Runs with r2SCANh in VASP 6.6.1 are used to find a crystal with a band gap of 0.53 eV, within 0.09 eV. There are 12 crystals that contain indium to choose from, and they are calculated one at a time. A prior relaxation with r2SCAN provided the structures for these calculations. The following table gives the mean atomic mass of each candidate, known beforehand.

```
candidate     structure  mean atomic mass (u)
RbKLiInCl6        F-43m                  45.9
In3AsP2           I-4m2                  80.2
ScInN2           P4/mmm                  46.9
Ga3In2As4P          R3m                  76.9
ZnInSiN3             Cc                  41.7
CuInS2            I-42d                  60.6
AlGa4InSb6         P3m1                  95.9
AlGa2In2As4P         Cm                  72.7
GaIn5Sb3As3          Cm                 102.8
Sc2Ga3InN6        P-3m1                  41.5
In2SbP            P-4m2                  95.6
RbKInAgCl6        F-43m                  56.0
```

Within crystals that contain indium, the band gap is mostly smaller where the mean atomic mass is higher. This rule from earlier results directs the search. ScInN2 is calculated first. It gives 1.59 eV. The result is too high. So the search turns to a higher mean atomic mass. The choice is AlGa2In2As4P, at 72.7 u. Its result is 1.35 eV. The value is above the target. The next candidate should have a higher mean atomic mass. In2SbP has 95.6 u, and it gives 0.49 eV. This value is close enough to the target. No further crystal is checked.